Calculations with PBE, run in VASP, are used here to find the strain along [010] under uniaxial stress that brings the density of FeCo2Ni2Ru (Pm) to 9.371 g/cm³ within 0.005 g/cm³. The calculations can only be run at a fixed set of settings: -1, 0, +1 and +2 %.

At +1 %, the starting point, the result is 9.335 g/cm³. The result so far is too low, and physics points the way: stretching a crystal usually lowers its density. Moving accordingly to −1 % gives 9.409 g/cm³. Going by a straight line through the last two runs, the target should be near 0.0 %. The nearest setting, 0 %, produces 9.372 g/cm³. Close enough: the search is complete.